Among 11 crystals that contain lutetium, I looked for a band gap of 2.728 eV to within 0.200 eV, calculating one candidate at a time with rSCAN in GPAW.

For each candidate, the mean nearest-neighbour distance is known from earlier calculations. Here are the values.

```
candidate,mean nearest-neighbour distance (Å)
LuNiBi (half-Heusler),2.750
Lu2SeO2 (P-3m1),2.366
LuBi (rock salt),3.101
LuHgSn (half-Heusler),2.962
LuF3 (ReO3 type),2.135
LuYSi2O7 (C2),1.740
LuS (rock salt),2.680
KLuS2 (R-3m),2.817
LuGa5Co (P4/mmm),2.571
LuGa3 (Cu3Au type),2.942
LuGaO3 (cubic perovskite),2.059
```

To pick the next candidate, I leaned on a pattern seen in earlier results for crystals that contain lutetium: where the mean nearest-neighbour distance is larger, the band gap is mostly smaller.

The search opens with LuYSi2O7, whose band gap turns out to be 5.368 eV.

The value is too high, so the next candidate has a larger mean nearest-neighbour distance: LuF3, at 2.135 Å, giving 6.657 eV.

The rule of thumb failed for LuF3, whose result moved away from the target. So the mean nearest-neighbour distance is only part of the picture, and I continued. Since the value is too high, I chose KLuS2, with a mean nearest-neighbour distance of 2.817 Å, which is larger. The result is 2.697 eV.

That meets the target of 2.728 eV, so this crystal is the one.